### Tuning the mean nearest-neighbour distance of AlSb (zinc blende) by biaxial strain in the (110) plane

The target is a mean nearest-neighbour distance of 2.646 Å for AlSb (zinc blende), with a tolerance of 0.002 Å. We vary the biaxial strain in the (110) plane and compute each setting with AM05 in Quantum ESPRESSO 7.5. The setup permits runs at -1.5, -0.75, 0, +0.75 and +1.5 %. No intermediate or further settings enter the calculation.

The first run, at 0 %, gives 2.670 Å.

So far the value is too high. We know that stretching a crystal usually moves its atoms apart. The next run therefore uses -0.75 % and returns 2.657 Å.

A straight line through the two latest runs points to about -1.38 %. The closest available setting, -1.5 %, returns 2.645 Å.

The result meets the target of 2.646 Å within the tolerance, so the search stops here.